Calculations with PET-MAD-S 1.6 in UPET are used to find a suitable strain along [11-20] under uniaxial stress for MgCd3TeSe3 (P3m1). The target is a volume per atom of 29.99 Å³. The tolerance is 0.01 Å³. The available settings are limited to 0, +0.5, +1 and +1.5 %.

The search starts at 0 %. The result is 29.90 Å³.

The current value is too low. It is known that stretching a crystal usually gives it more volume. The search therefore moves to +0.5 %, which gives 29.94 Å³.

The linear estimate through the two latest points is +1.12 %. Rounded to an available setting, this is +1 %. The calculation there gives 29.99 Å³.

The result is close enough to the target. The search finishes after three runs.